## On the pressure required for a prescribed lattice parameter a of Ir (hcp)

Using UPET at the PET-OMat-S level, we search for the pressure at which the lattice parameter a of Ir (hcp) equals 2.738 Å within 0.002 Å. The set of settings at which runs were possible comprises 0, 5, 10, 15 and 20 GPa and no others.

At 0 GPa, the first result is 2.751 Å. The current value is too high. As pressure usually shortens the lattice parameters, the appropriate next setting is 5 GPa, for which the calculation returned 2.739 Å. With this result inside the tolerance, the search is complete after two runs in total.